My goal was a mean nearest-neighbour distance of 2.700 Å for Tl3AsSe3 (R3m), within 0.002 Å, by adjusting the pressure. I did the calculations in VASP at the MS2 level. Any run I do has to be at one of 0, 1, 2 and 3 GPa, as no other settings are possible.

The first calculation was at 0 GPa. It came out at 2.726 Å. The last result was too high, and since pressure usually brings the atoms closer together, 2 GPa was the sensible next setting. That run gave 2.700 Å. That falls within the tolerance, so I did not need further runs. It took two runs in all.